### Finding the share of Al replaced by In that gives AlN (zinc blende) a chosen shear modulus

The goal is to find the share of Al replaced by In that gives AlN (zinc blende) a shear modulus of 53.66 GPa, within 3.00 GPa. Calculations with PBEsol in the unnamed plane-wave code are used for this. Runs are possible only at the following settings: 0, 25, 50, 75 and 100 %.

At 75 %, the first run gives 64.55 GPa. The first result is too high. It is not yet clear which way to go. To find out, a run at 100 % follows. It gives 52.56 GPa. The target of 53.66 GPa is met within the tolerance. The search took two runs.